For SrCuAs (P6_3/mmc), I want the share of As replaced by Sn that puts the lattice parameter c at 8.48 Å, within 0.01 Å. The runs use r2SCAN+D3(BJ) in the unnamed plane-wave code. Only the settings 0, 4.17, 6.25 and 12.5 % can be calculated here.

At 6.25 %, the first result is 8.54 Å. That is too high, and from one run I cannot tell which way to go, so I make a second run at 4.17 %. It gives 8.52 Å. A straight line through the last two runs reaches the target at about 0.0 %. The nearest available setting is 0 %, which gives 8.47 Å. It meets the target of 8.48 Å within the tolerance, so I made no further runs.